This section searches 13 films that contain zirconium for a work function of 4.27 eV, with a tolerance of 0.04 eV. The work function of each candidate is computed in turn with GPAW 26.7.0 at the PBEsol level.

For each candidate, the mean nearest-neighbour distance is already known from earlier calculations and is shown in the table.

\begin{tabular}{lrrr}
\hline
candidate & crystal structure & film & mean nearest-neighbour distance (Å) \\
\hline
ZrTiMo2C4(010) & C2/m & 4.6 Å & 2.0729 \\
Zr2Cu(110) & I4/mmm & 9.0 Å & 2.7425 \\
ZrAl3(100) & I4/mmm & 8.0 Å & 2.8147 \\
ZrTiSi3Ge(100) & C2 & 6.5 Å & 2.5510 \\
ZrHfC2(11-20) & R-3m & 9.8 Å & 2.2204 \\
ZrHfSe4(11-20) & R-3m & 9.9 Å & 2.6177 \\
ZrMoTe8(100) & P422 & 6.5 Å & 2.8133 \\
ZrTi2Si6(100) & – & 7 Å, Zr at the surface & 2.4928 \\
ZrRuP(010) & Pnma & 7.7 Å & 2.4637 \\
ZrN(10-10) & – & 11 Å, N at the surface & 2.2366 \\
ZrHfSi2(100) & Pmn2\_1 & 7.5 Å & 2.5360 \\
ZrGe2(010) & Cmcm & 22.3 Å & 2.6898 \\
Zr2Hf2CuAu(100) & C2/m & 11.2 Å & 2.8033 \\
\hline
\end{tabular}

Earlier results for films that contain zirconium show that those with a larger mean nearest-neighbour distance mostly have a larger work function. This was used to guide the choice. ZrTi2Si6(100) is calculated first. Its work function is 3.63 eV. Because the result is too low, ZrAl3(100) is calculated next, as its mean nearest-neighbour distance of 2.8147 Å is larger. It gives 4.31 eV. The result matches the target of 4.27 eV, so this is the crystal sought. The search took two runs.